### Finding the thickness of a film with (111) faces that gives NiSi2 (fluorite) a chosen mean nearest-neighbour distance

I want to find the thickness of a film with (111) faces at which NiSi2 (fluorite) has a mean nearest-neighbour distance of 2.3112 Å, within 0.0005 Å. For this I use r2SCAN in the unnamed plane-wave code. My calculations are limited to the following settings: 9.3, 12.4, 15.6 and 18.7 Å.

My first calculation is at 9.3 Å. It gives 2.2995 Å. My first run used a setting at one end of the range, and the value came out too low. That leaves settings on one side only, so I try 15.6 Å next, which gives 2.3103 Å.

Right direction, too small a step. Moving on to 18.7 Å, I find 2.3115 Å. That is within the tolerance, so I stop here.